## Searching among films with (100) faces for a chosen surface energy

The task is to find, among 13 films with (100) faces, one with a surface energy of 1.84 J/m², give or take 0.09 J/m². Candidates are calculated one by one with PET-OMAD-S in UPET.

Here are the candidates alongside their mean nearest-neighbour distance, as found in earlier calculations.

| candidate | crystal structure | film | mean nearest-neighbour distance (Å) |
|---|---|---|---|
| Al6Sb2AsP3(100) | C2 | 18.4 Å | 2.42 |
| CaBe2Ge2(100) | P4/nmm | 8.1 Å | 2.43 |
| ScVB2(100) | Pmn2_1 | 9.2 Å | 2.00 |
| Zn4CdS5(100) | I-4m2 | 3.9 Å | 2.26 |
| NbAlO4(100) | C2/m | 5.8 Å | 1.84 |
| Li2VO2F(100) | C2/m | 8.8 Å | 1.91 |
| HfTiN2(100) | P4/nmm | 4.7 Å | 2.08 |
| BaSi(100) | Cmcm | 9.9 Å | 2.85 |
| CuBiTeO(100) | P4/nmm | 8.1 Å | 2.33 |
| HfSi(100) | NiAs type | 9.4 Å | 2.64 |
| InBi(100) | P4/nmm | 4.9 Å | 3.21 |
| Ti2Mo2CN(100) | I-4m2 | 8.4 Å | 2.01 |
| SnBi(100) | I-4m2 | 12.4 Å | 3.08 |

Previous results for films with (100) faces suggest a useful rule: where the mean nearest-neighbour distance is larger, the surface energy is mostly lower. The search makes use of this.

1. For Ti2Mo2CN(100), the first crystal calculated, the surface energy is 2.08 J/m².
2. The last result is too high. Going to a larger mean nearest-neighbour distance means HfTiN2(100), with 2.08 Å, and its result is 2.96 J/m².
3. The result for HfTiN2(100) moved away from the target, against the rule of thumb, so the mean nearest-neighbour distance is not all that counts. The search goes on. To bring the value down, the next choice has a larger mean nearest-neighbour distance: HfSi(100), at 2.64 Å, giving 1.78 J/m².

This crystal is the one the search set out to find.